Out of 13 point defects in crystals that contain cadmium, we want one whose change in volume per atom comes to -1.6 %, with a tolerance of 0.2 %. The change in volume per atom is computed with PBEsol in GPAW, one candidate after another.

Earlier calculations give the distance to the site's neighbours for each of the candidates, as listed below.

```json
[
  {"candidate": "CdSnAs2", "crystal structure": "I-42d", "defect": "Ga-doped, cell of 32 atoms", "mean distance to neighbours (Å)": 2.479},
  {"candidate": "CdSnSe2", "crystal structure": "P4/mmm", "defect": "Sb-doped, cell of 32 atoms", "mean distance to neighbours (Å)": 2.910},
  {"candidate": "Cr2CdS4", "crystal structure": "spinel", "defect": "Fe-doped, cell of 28 atoms", "mean distance to neighbours (Å)": 2.306},
  {"candidate": "TiCd", "crystal structure": "P4/nmm", "defect": "25% Pb", "mean distance to neighbours (Å)": 3.088},
  {"candidate": "Cd4Hg2SeS5", "crystal structure": "P3m1", "defect": "Al-doped, cell of 36 atoms", "mean distance to neighbours (Å)": 2.380},
  {"candidate": "CdPb3Se4", "crystal structure": "R-3m", "defect": "In-doped, cell of 32 atoms", "mean distance to neighbours (Å)": 2.934},
  {"candidate": "Cd3TeSe2", "crystal structure": "P6_3mc", "defect": "Ag-doped, cell of 36 atoms", "mean distance to neighbours (Å)": 2.613},
  {"candidate": "Cd4SeS3", "crystal structure": "P3m1", "defect": "Al-doped, cell of 32 atoms", "mean distance to neighbours (Å)": 2.322},
  {"candidate": "CdZnS2", "crystal structure": "Cmc2_1", "defect": "25% Sb, −2% biaxial strain in the (10-10) plane", "mean distance to neighbours (Å)": 2.744},
  {"candidate": "Li2CdPd", "crystal structure": "Heusler", "defect": "Ga-doped, cell of 32 atoms", "mean distance to neighbours (Å)": 2.704},
  {"candidate": "CdHgTeSe", "crystal structure": "P3m1", "defect": "25% Cl", "mean distance to neighbours (Å)": 2.898},
  {"candidate": "Cd2TeSe", "crystal structure": "R3m", "defect": "Bi-doped, cell of 28 atoms", "mean distance to neighbours (Å)": 2.836},
  {"candidate": "CdCu2GeS4", "crystal structure": "Pmn2_1", "defect": "6.25% Br", "mean distance to neighbours (Å)": 2.629}
]
```

Within point defects in crystals that contain cadmium, earlier results link the two properties. Crystals with a larger distance to the site's neighbours mostly have a larger change in volume per atom, and we pick the next candidate with this in mind. For In-doped CdPb3Se4, the first crystal we try, the result is -0.9 %. Since the result is too high, the next candidate should have a smaller distance to the site's neighbours. We take Bi-doped Cd2TeSe (2.836 Å) and get 1.7 %. The result for Bi-doped Cd2TeSe breaks the rule of thumb, a reminder that the distance to the site's neighbours is not the only factor. The search continues. To bring the result down, we choose Ga-doped CdSnAs2, whose distance to the site's neighbours of 2.479 Å is smaller. Its result is -1.5 %. This is the crystal we were looking for, so the search stops here.